Using r2SCAN in VASP, runs on ZrTi7N4 (Amm2) are made at several values of strain along [100] under uniaxial stress until the volume per atom comes to 12.936 Å³, within 0.009 Å³. It should be recorded that runs were possible at 0, +0.8, +1.6 and +2.4 % and at no other settings.

Starting at 0 %, the calculation yielded 12.820 Å³. Given that stretching a crystal usually gives it more volume, a value that is too low indicates on which side the next setting should lie. Accordingly, +0.8 % was chosen and gave 12.878 Å³.

A linear estimate from the last two results places the target near +1.60 %. The run at +1.6 %, the closest setting available, gave 12.935 Å³. The result agrees with the target of 12.936 Å³ within the tolerance, so no further runs are needed. The search took three runs.